The candidates are 14 crystals that contain oxygen. The goal is an effective electron mass of 2.07 mₑ, within 0.07 mₑ. Each candidate is calculated separately with PBE in CP2K. The structures used here come from a prior relaxation with r2SCAN.

Earlier calculations give the band gap for every candidate. They are listed below.

| candidate | structure | band gap (eV) |
|---|---|---|
| ZrHfPb2O6 | Fm-3m | 2.410 |
| La2LuTaO7 | Cmmm | 2.975 |
| ZrHfNbAlO8 | I-4 | 2.972 |
| NbVO5 | Cm | 1.744 |
| LaLuAl2O6 | I-42m | 3.779 |
| ZrSiO4 | I4_1/amd | 4.630 |
| LuTaO4 | P2/c | 4.102 |
| KLaSn2O6 | P4/mmm | 1.296 |
| MgGeSnO5 | Amm2 | 2.033 |
| Zn4SiSnO8 | I-4 | 1.864 |
| Sc2HfGeO7 | Cm | 4.365 |
| ZrGeO4 | Pmmn | 1.124 |
| NaSn2BiO6 | P4mm | 1.087 |
| NaLaZr2O6 | Imm2 | 3.676 |

Earlier results cover crystals that contain oxygen. They show that a larger band gap mostly comes with a larger effective electron mass. The workflow uses this to pick candidates. Candidate one is ZrSiO4. It yields 3.10 mₑ. The value exceeds the target. A crystal with a smaller band gap is chosen next: La2LuTaO7, at 2.975 eV. It gives 0.55 mₑ. From the two latest results, a linear estimate puts the target at a band gap of 3.962 eV. The next candidate is LuTaO4, whose band gap is 4.102 eV. The calculation gives 2.03 mₑ. This is the crystal the search was looking for. It was found after three runs.